Which biaxial strain in the (0001) plane gives PtSnSeS3 (P3m1) a density of 6.538 g/cm³, within 0.008 g/cm³? Runs with PBE+D3(BJ) in the unnamed plane-wave code settle it. Only -2.4, -1.6, -0.8 and 0 % are available as settings for the runs.

A first calculation at 0 % yields 6.383 g/cm³. So far the result is too low, and stretching a crystal usually lowers its density. The search therefore moves to -0.8 % and obtains 6.431 g/cm³.

A straight line through the last two runs reaches the target near -2.58 %. The nearest available setting is -2.4 %, which gives 6.534 g/cm³. That meets the target 6.538 g/cm³ within the tolerance. Search complete after three runs.